How the pressure changes the lattice parameter c of In5Bi3 (I4/mcm)

We want the lattice parameter c of In5Bi3 (I4/mcm) to equal 13.385 Å, within 0.020 Å. The setting we vary is the pressure. Each run is a PET-OMat-S calculation in UPET. Keep in mind that only a few settings are available. They are 0, 1, 2 and 4 GPa.

Let us start with 4 GPa. The result is 12.935 Å. The current value is too low. Here the physics helps, since pressure usually shortens the lattice parameters. The next setting is therefore 2 GPa. It gives 13.152 Å.

A straight line through the two latest points crosses the target at roughly -0.1 GPa. So we go to 0 GPa, the nearest setting. This gives 13.389 Å. 0 GPa is the answer. It gives 13.389 Å, which meets the target of 13.385 Å. This took three runs.